The aim is to find the biaxial strain in its plane at which GeSnI4 (single layer) has a band gap of 1.89 eV, within 0.01 eV. Method: PBE+D3(BJ) in VASP. The crystal structures were relaxed beforehand with PBE. The search is limited to -1.5, -0.75, 0, +0.75 and +1.5 %, as runs at other settings are not possible.

The first run, at 0 %, gives 1.86 eV.

That is too low, and one run does not show which way to go. A second run at -0.75 % gives 1.89 eV.

That result is close enough to 1.89 eV. The search stops after two runs.